The question is which pressure gives ZnPbTe2 (I4/mcm) a mean nearest-neighbour distance of 2.8690 Å, within 0.0020 Å. It is answered by calculations with AM05, carried out in SIESTA 5.4.2. Calculations are available only at the following settings: 0, 1, 2, 3 and 4 GPa.

The search begins at 3 GPa, which gives 2.8470 Å. It is known that pressure usually brings the atoms closer together. With the current value too low, the next run therefore uses 2 GPa and returns 2.8579 Å. A linear estimate from the last two runs puts the target at about 1.0 GPa. The closest setting available is 1 GPa, and it gives 2.8701 Å. The result agrees with the target of 2.8690 Å within the tolerance, so the search stops here.